Our aim was to tune the biaxial strain in the (001) plane until the in-plane stress of Cu3Pd (Cu3Au type) came within 0.30 GPa of 1.17 GPa. All runs were done in UPET 0.3.1 with PET-OMat-S. Our choice was restricted to the settings we could actually run, which were -2, -1, +1 and +2 %.

At -2 %, the result is -3.52 GPa. Our current value is too low. From physics we expect that more stretching needs more tensile stress. Following that, we chose -1 %, and it gave -1.63 GPa. Drawing a straight line through the last two results puts the target near +0.5 %, so we ran the closest available setting, +1 %, and got 1.35 GPa. So the answer is +1 %, where the value is 1.35 GPa. Getting there took three runs.